This entry follows a search among 12 films that contain lanthanum for a minimum direct gap of 3.781 eV, to within 0.100 eV. Each candidate was calculated in turn with PBE in VASP 6.6.1.

Below, each candidate is listed with its mean nearest-neighbour distance as found in earlier calculations.

```
candidate          crystal structure                    film  mean nearest-neighbour distance (Å)
La2YSc3In3N9(010)                  –  7 Å, La at the surface                                2.299
La2WO6(11-20)                    R-3                   9.6 Å                                2.020
LaNbO4(001)                   I4_1/a                  11.7 Å                                1.964
LaTi2TaO8(100)                 I-4m2                   7.1 Å                                1.877
LaYSb2(11-20)                   R-3m                   4.5 Å                                3.009
La2SnS5(100)                    Pbam                   4.0 Å                                2.728
LaAlO3(11-20)                   R-3c                   8.1 Å                                1.975
La4S5O(010)                       Cm                   6.4 Å                                2.614
LaBO3(010)                    P2_1/m                  10.3 Å                                1.576
SrLaI4(001)                     C2/c                   6.2 Å                                3.244
RbKLa2Te4(010)                  C2/m                   4.7 Å                                3.205
La2ScAlO6(11-20)                 R-3                  11.2 Å                                2.019
```

Earlier data on films that contain lanthanum point the way here. Those with a larger mean nearest-neighbour distance mostly show a smaller minimum direct gap.

1. The search begins with La2YSc3In3N9(010), which gives 1.452 eV.
2. The result lies below the target. We therefore moved to a smaller mean nearest-neighbour distance and tried LaTi2TaO8(100) (1.877 Å), which gives 3.180 eV.
3. A linear estimate from the last two results points to a mean nearest-neighbour distance near 1.730 Å. The closest remaining candidate is LaBO3(010), at 1.576 Å, which yields 3.780 eV.

That settles it. This crystal is the one looked for, after three runs in total.